In this section, the pressure was sought at which the Young's modulus of Mg3Sb2 (P-3m1) reached 53.2 GPa to within 0.6 GPa. The runs were made with PET-OMAD-S in UPET. Calculations could be performed at 0, 1, 2 and 3 GPa, and at these settings alone.

The first run, at 2 GPa, gave 56.3 GPa. As the result lay above the target and the direction was not yet known, a second run was made at 3 GPa. This gave 63.0 GPa. The previous step had been in the wrong direction. A run on the opposite side, at 1 GPa, gave 53.2 GPa. Since the value was within the tolerance, the search concluded, having required three runs in all.